Searching crystals that contain barium for a given minimum direct gap

Which of 13 crystals that contain barium has a minimum direct gap of 0.89 eV, within 0.20 eV? The minimum direct gap was calculated for one candidate at a time with PBEsol in VASP. Values of the formation energy from earlier calculations are available for all candidates and are shown in the table.

\begin{tabular}{lrr}
\hline
candidate & structure & formation energy (eV/atom) \\
\hline
Ba2LiBrO6 & Fm-3m & -1.5961 \\
Ba3Si6N2O12 & P-3 & -2.7958 \\
BaSnF6 & R-3m & -3.0992 \\
BaSiF6 & R-3m & -3.5826 \\
Ba3Ta2SnO9 & P6\_3/mmc & -2.7912 \\
BaAlPO3F2 & P-62c & -2.5212 \\
Ba10As5Br4Cl & R-3m & -1.6536 \\
BaPCl & I4mm & -0.9354 \\
Rb2BaZnF6 & P4/mmm & -2.8150 \\
Ba2NbAlO6 & P4/mmm & -3.0093 \\
BaCaZr2O6 & Fm-3m & -3.3056 \\
BaGeF6 & R-3m & -3.1291 \\
BaSrZrTiO6 & P4\_2/m & -3.3129 \\
\hline
\end{tabular}

Within crystals that contain barium, the formation energy and the minimum direct gap have mostly moved in opposite directions in earlier results, those with a higher formation energy having a smaller minimum direct gap. The next candidate is chosen accordingly.

The value obtained for BaSnF6, the starting candidate, is 4.92 eV. As the result exceeds the target, the search moves to a higher formation energy. The next candidate, Ba10As5Br4Cl (−1.6536 eV/atom), yields 1.02 eV. The result falls within the tolerance, so this crystal is the one that was looked for, and the search ends after two runs.